# Selecting from crystals of space group P4_2/mmc by shear modulus

Which of 10 crystals of space group P4_2/mmc has a shear modulus of 25 GPa, within 3 GPa? We compute the shear modulus one candidate at a time with MACE-MPA-0 in MACE.

The formation energy of each candidate is known from earlier calculations and listed below.

```
candidate	formation energy (eV/atom)
HfCoNiSi2	-0.76
BaSrHfSnO6	-2.93
CuSe	-0.08
MnPtBi	-0.06
MnPtSn	-0.29
CuS	-0.13
BaSrHfPbO6	-2.66
CuO	-0.72
BaSrZrPbO6	-2.58
LaTiAlPbO6	-2.91
```

Among crystals of space group P4_2/mmc, a higher formation energy has mostly gone with a lower shear modulus in earlier results. The choice follows this. For HfCoNiSi2, the first candidate, the result is 87 GPa. Since the value is too high, we pick MnPtBi with its higher formation energy (−0.06 eV/atom) and obtain 25 GPa. The target, 25 GPa, is met within tolerance, so the search ends with this crystal after two runs.